For Mg2SiSnO6 (R3), we looked for the strain along [0001] under uniaxial stress at which the transverse strain was 0.5 %, give or take 0.1 %. We ran PBEsol in VASP at one setting after another. We restricted ourselves to -3, -1.5, +1.5 and +3 %, because no calculations could be carried out at any other setting.

As a starting point we chose +3 %. The result was −0.4 %.
We were too low at this stage. Since a crystal that is stretched in one direction usually shrinks across it, we moved to −1.5 %, on the side that should correct this. That run gave 0.2 %.
A straight line through the last two runs reached the target at about −3.7 %. The nearest setting available was −3 %, which gave 0.5 %.
That result fell within the tolerance of the target, and we ended the search after three runs.